Using r2SCAN in VASP, we calculate the net spin moment per atom of 12 films with (100) faces one by one until one comes within 0.1 μB of 1.2 μB. We relaxed the structures with PBEsol first and then ran the calculations on them.

The table below lists the density of states near the Fermi level for each candidate, as found in earlier calculations.

```
candidate          crystal structure                     film  DOS within 0.2 eV of the Fermi level (states/eV per atom)
NdAu2Si2(100)                 I4/mmm                    4.3 Å                                                       0.80
AlFe2B2(100)                    Cmmm                    5.8 Å                                                       0.54
LaFeGe3(100)                    I4mm                    8.6 Å                                                       0.42
Ti3Nb3Se2O10(100)                  –  10 Å, Se at the surface                                                       0.36
Cr3SbP2(100)                       –   8 Å, Sb at the surface                                                       0.70
Fe5Ni2(100)                     C2/m                    4.1 Å                                                       0.88
Ti2V2CN(100)                    C2/m                    6.8 Å                                                       0.66
CoPd(100)                          –   8 Å, Pd at the surface                                                       0.86
CoRuSiGe(100)                   P2_1                    9.3 Å                                                       0.47
Nd2CuO4(100)                  I4/mmm                    3.9 Å                                                       0.55
CaCo2P2(100)                  I4/mmm                    5.7 Å                                                       0.46
FeCoPt(100)                     Imm2                    5.3 Å                                                       0.76
```

The choice is guided by a trend seen in earlier results for films with (100) faces: the ones with a higher density of states near the Fermi level mostly have a larger net spin moment per atom. The first candidate is LaFeGe3(100), and its net spin moment per atom comes out as 0.3 μB. That is too low. The next candidate, Cr3SbP2(100), has a higher density of states near the Fermi level (0.70 states/eV per atom) and gives 0.8 μB. Since that falls short, we go for a higher density of states near the Fermi level. NdAu2Si2(100), with a density of states near the Fermi level of 0.80 states/eV per atom, gives 0.7 μB. The result for NdAu2Si2(100) moved away from the target, against the rule of thumb, so the density of states near the Fermi level is not all that counts here. We carry on with the search. To bring the value up, we choose a crystal with a higher density of states near the Fermi level, namely Fe5Ni2(100) (0.88 states/eV per atom). The result is 2.3 μB. A linear estimate from the last two results points to a density of states near the Fermi level of roughly 0.83 states/eV per atom. The closest remaining candidate is CoPd(100), at 0.86 states/eV per atom, which gives 1.2 μB. The result falls inside the tolerance, so this crystal is the one we were after.